# Screening crystals that contain chromium by density

Our search covers 13 crystals that contain chromium. The target is a density of 4.187 g/cm³ with a tolerance of 0.300 g/cm³. Each step is one calculation with AM05 in VASP 6.6.1. We start from what is known. The following table lists the mean atomic mass of each candidate.

```
candidate         structure  mean atomic mass (u)
CrSi              CsCl type                 40.04
Cr4AlGa              P4/nmm                 50.78
CrWN2                  Imm2                 65.96
TaCrN2               P4/mmm                 65.24
CrRuCN               P6_3mc                 44.77
CrReO4                P-43m                 50.37
CsLiCrO4              F-43m                 36.55
CrN                 WC type                 33.00
LaCrO3     cubic perovskite                 47.78
VCrB7C                   Pm                 19.06
CrInCN               P4/mmm                 48.21
Cr3Si                 Pm-3n                 46.02
CrSi               P6_3/mmc                 40.04
```

Among crystals that contain chromium, a higher mean atomic mass has mostly gone with a higher density in earlier results. This helps us decide which candidate to try.

First in line is CrInCN. The calculated density is 7.186 g/cm³. Too high. To bring the value down, we move to a lower mean atomic mass. The next candidate is CrN with 33.00 u, and it gives 7.020 g/cm³. We are above the target, so the next crystal should have a lower mean atomic mass. VCrB7C fits, with 19.06 u, and gives 4.377 g/cm³. That value is near enough to the target, and we stop here with this crystal.